# Finding the thickness of a film with (111) faces that gives SrF2 (fluorite) a target mean nearest-neighbour distance

At which thickness of a film with (111) faces does SrF2 (fluorite) attain a mean nearest-neighbour distance of 2.4877 Å, within 0.0008 Å? PET-MAD-S 1.6 calculations in UPET 0.3.1 address this. Within this study, simulations are restricted to 6.6, 9.9, 13.2 and 16.6 Å.

The first run, at 9.9 Å, gives 2.4860 Å. Below target after one run, the search continues at 6.6 Å, with a result of 2.4696 Å. Since the previous step moved away from the target, the search turns to 16.6 Å, yielding 2.4923 Å. The results at 9.9 Å and 16.6 Å bracket the target. At 13.2 Å, between them, the value is 2.4880 Å. Since this matches the target of 2.4877 Å within the tolerance, no further runs are needed.